## Picking a crystal by its mean nearest-neighbour distance from crystals that contain niobium

Task: among 16 crystals that contain niobium, find one with a mean nearest-neighbour distance of 1.8785 Å ± 0.0200 Å. Each candidate is calculated separately with SevenNet-0+D3(BJ) in SevenNet 0.13.0. The candidates and their known mean atomic mass:

| candidate | structure | mean atomic mass (u) |
|---|---|---|
| NbAsO5 | Pnma | 35.40 |
| Li2TaNbO6 | R3 | 38.37 |
| Nb2O5 | Pmmn | 37.97 |
| Ba2ScNbO6 | P4/mmm | 50.85 |
| YNbSi2O8 | I-4 | 30.50 |
| Nb4Cu2O11 | C2/m | 39.69 |
| Nb2O5 | Cmmm | 37.97 |
| TaNbSb2 | Pc | 129.34 |
| K2TaNbO6 | P4mm | 44.80 |
| NbAlPb2O6 | Fm-3m | 63.03 |
| Ba2YNbO6 | Fm-3m | 55.25 |
| LaNbPb2O6 | Amm2 | 74.22 |
| YNbO4 | P2_1/c | 40.97 |
| Ba2NbBiO6 | I4/m | 67.25 |
| Na3LiTa2Nb2O12 | Cm | 40.78 |
| NbCuO3 | R-3c | 40.89 |

Guide for the choice: in earlier results for crystals that contain niobium, the mean nearest-neighbour distance was mostly larger where the mean atomic mass was higher. We start with YNbSi2O8 and obtain 1.7420 Å. Since that is too low, K2TaNbO6, with a higher mean atomic mass of 44.80 u, is next. Result: 2.1274 Å. The linear estimate is a mean atomic mass of about 35.56 u. Of the remaining candidates, NbAsO5 comes closest with 35.40 u, and it gives 1.7602 Å. A straight line through the last two results gives a target mean atomic mass of about 38.43 u. Li2TaNbO6, at 38.37 u, is the closest one left and yields 1.9384 Å. Since that is too high, Nb2O5 (Pmmn), with a lower mean atomic mass of 37.97 u, is next. Result: 1.8804 Å. This crystal matches the target value 1.8785 Å, so the search stops after five runs.